Goal: a volume per atom of 12.56 Å³ for SbO2 (C2/c), within 0.02 Å³, by adjusting the strain along [100] under uniaxial stress. All runs use PBEsol in the unnamed plane-wave code. The workflow only runs at a fixed set of settings, so I can choose among -3, -1.5, 0, +1.5 and +3 % and no other values.

The first run, at +3 %, gives 13.03 Å³. The value so far is too high. Since stretching a crystal usually gives it more volume, I moved to 0 %, which gave 12.80 Å³.

A linear estimate from the last two runs puts the target near -3.1 %, so I run at -3 %, the closest setting available. It gives 12.57 Å³. The search is complete after three runs, as the result falls within the tolerance.